# Finding the biaxial strain in the (100) plane that gives SrSnO3 (Imma) a chosen density

I tried to determine the biaxial strain in the (100) plane at which SrSnO3 (Imma) reaches a density of 6.286 g/cm³, allowing a deviation of 0.020 g/cm³. All runs were done with HSE06 in VASP 6.6.1. Only -2, -1, 0, +1 and +2 % could be used as settings in my runs.

At 0 %, where I began, the value came out as 6.375 g/cm³. Because stretching a crystal usually lowers its density, and my value was too high, I tried +2 % next and obtained 6.207 g/cm³. The straight line through the two most recent points meets the target at about +1.1 %, so I chose +1 % as the nearest possible setting. This gave 6.290 g/cm³. Because this result is within the tolerance of the target, I did not need any further runs.